The aim is a mean nearest-neighbour distance of 2.014 Å (tolerance 0.001 Å) for Sc2CdSnO6 (P-6m2), to be reached by adjusting the pressure. All runs are carried out with the unnamed code at the r2SCAN+D3(BJ)-ATM level. The available settings are restricted to 0, 3, 6 and 9 GPa.

The initial run is carried out at 0 GPa and gives 2.038 Å. The current value being too high, the next setting is taken on the side indicated by the fact that pressure usually brings the atoms closer together. At 6 GPa, 2.021 Å is found. On a straight line through the last two results the target lies near 8.5 GPa. This is approximated by 9 GPa, which gives 2.014 Å. Agreement with the target within the tolerance is reached, and the search is closed, three runs having been made.